Finding the strain along [001] under uniaxial stress that gives Ba2TiRuO6 (P4/mmm) a chosen density

Calculations with r2SCAN, run in the unnamed code, can tell us at which strain along [001] under uniaxial stress the density of Ba2TiRuO6 (P4/mmm) comes to 6.70 g/cm³, within a tolerance of 0.01 g/cm³. Only the following settings can be computed: 0, +0.8, +1.6 and +2.4 %.

The search opens at 0 %, with a result of 6.74 g/cm³. It is known that stretching a crystal usually lowers its density. Because the result obtained so far is too high, the next run uses +0.8 %, and it yields 6.71 g/cm³. This result is within the tolerance, which brings the search to an end.